A crystal with a bulk modulus of 79.64 GPa, within 4.00 GPa, is sought among 11 crystals that contain arsenic. One candidate at a time is calculated with PBEsol in the unnamed plane-wave code.

Previous calculations give the volume per atom of all candidates. They are shown in the following table.

| candidate | volume per atom (Å³) |
|---|---|
| Nb2V2Si4As3P (I4mm) | 14.68 |
| Al2GaAsP2 (Cm) | 21.12 |
| Al5Ga3As4N4 (Cm) | 16.49 |
| Al2Ga3InAsN5 (P3) | 13.12 |
| Ga3In2As5 (C2) | 24.71 |
| Al3Ga5As4P4 (Cm) | 21.45 |
| GaInAsN (Pmc2_1) | 18.55 |
| BeCdSi2As4 (I-4) | 21.11 |
| In6As5P (P3m1) | 27.73 |
| Al6Sb3As2P (P3m1) | 25.47 |
| AlGa4InAs3P3 (P1) | 22.22 |

The choice of candidates is guided by earlier results for crystals that contain arsenic. In these, the bulk modulus is mostly lower when the volume per atom is larger. Candidate 1 is GaInAsN. Its bulk modulus is 95.65 GPa. The value lies above the target. The next choice is Al2GaAsP2, with a larger volume per atom of 21.12 Å³. It gives 80.99 GPa. This value is within the tolerance. The search ends with this crystal, after two runs.